**Matching a desired elastic constant C44 within crystals that contain gallium**

The aim is to find, among 10 crystals that contain gallium, a crystal whose elastic constant C44 is 99.7 GPa within 2.0 GPa. Each candidate is calculated in turn with PBEsol in Quantum ESPRESSO 7.5. Previous calculations give the formation energy of all candidates. They are shown in the following table.

```json
[
  {"candidate": "BaGaSnH", "structure": "P3m1", "formation energy (eV/atom)": -0.570},
  {"candidate": "Mg3GaN", "structure": "Pm-3m", "formation energy (eV/atom)": -0.425},
  {"candidate": "AlGa2AsP2", "structure": "I-4m2", "formation energy (eV/atom)": -0.425},
  {"candidate": "Cr3GaO", "structure": "Pm-3m", "formation energy (eV/atom)": -0.447},
  {"candidate": "Sr2TaGaO6", "structure": "Fm-3m", "formation energy (eV/atom)": -2.872},
  {"candidate": "AlGa2AsP2", "structure": "P3m1", "formation energy (eV/atom)": -0.410},
  {"candidate": "GaInN2", "structure": "R3m", "formation energy (eV/atom)": -0.248},
  {"candidate": "TaGaPt", "structure": "half-Heusler", "formation energy (eV/atom)": -0.581},
  {"candidate": "TiGaAu", "structure": "half-Heusler", "formation energy (eV/atom)": -0.432},
  {"candidate": "GaInP2", "structure": "P-4m2", "formation energy (eV/atom)": -0.286}
]
```

Among crystals that contain gallium, a higher formation energy mostly goes with a lower elastic constant C44. This is known from earlier results. We use it to choose the next candidate.

1. Candidate 1 is Cr3GaO. Its elastic constant C44 is 87.7 GPa.
2. The result is below the target. A lower formation energy is chosen next: TaGaPt, with -0.581 eV/atom, which gives 98.8 GPa.

The result agrees with the target of 99.7 GPa within the tolerance. This crystal is the one looked for.